## Tuning the volume per atom of NaVMnF6 (P4_2nm) through the biaxial strain in the (001) plane

This search targets a volume per atom of 12.641 Å³ (within 0.010 Å³) for NaVMnF6 (P4_2nm) by varying the biaxial strain in the (001) plane. All runs use r2SCAN in VASP. The settings available to me were -0.5, 0, +0.5 and +1 %, and I have no results in between.

A first calculation at 0 % results in 12.673 Å³.

At this point my result was too high. It is known that stretching a crystal usually gives it more volume, so the next setting I chose was -0.5 %, and it yielded 12.598 Å³. No setting met the target. The target of 12.641 Å³ lies between the results for -0.5 % and 0 %, which are neighbouring settings, but neither result is within the tolerance. The closest is 0 %, with 12.673 Å³. A linear interpolation between the two suggests the target would be reached at about -0.21 %.